Calculations with MACE-MPA-0+D3(BJ), performed in MACE, are used to locate the pressure at which ScSn2BiO6 (Imm2) has a lattice parameter c of 6.272 Å, within 0.010 Å. Within this study, a crystal can be computed at 0, 2, 4 and 6 GPa only.

The search begins at 6 GPa, where the result is 5.984 Å. It is well established that pressure usually shortens the lattice parameters. As the current result was too low, the setting 2 GPa was the sensible next choice, and it returned 6.133 Å. A linear estimate from the two most recent results points to roughly −1.7 GPa. The closest setting that can be used is 0 GPa, and it yields 6.270 Å. That is close enough to the target of 6.272 Å, so the search stops after three runs.